Which biaxial strain in the (010) plane gives LaGdRu4Si4 (Cmmm) a density of 7.912 g/cm³, to a tolerance of 0.007 g/cm³? Runs with PBEsol in VASP settle the question. Runs can be performed only at -0.5, 0, +0.5 and +1 %.

The initial run is made at 0 % and gives 7.999 g/cm³. The search has so far produced a value that is too high. Because stretching a crystal usually lowers its density, it proceeds to +0.5 %, where the result is 7.953 g/cm³. The straight line through the two most recent results meets the target at about +0.95 %. The nearest possible setting is +1 %, and it gives 7.907 g/cm³. The result meets the target within the tolerance, and the search stops here, after three runs.

All runs are summarised in the table below, in chronological order.

| strain (%) | density (g/cm³) |
|---|---|
| 0 | 7.999 |
| 0.5 | 7.953 |
| 1 | 7.907 |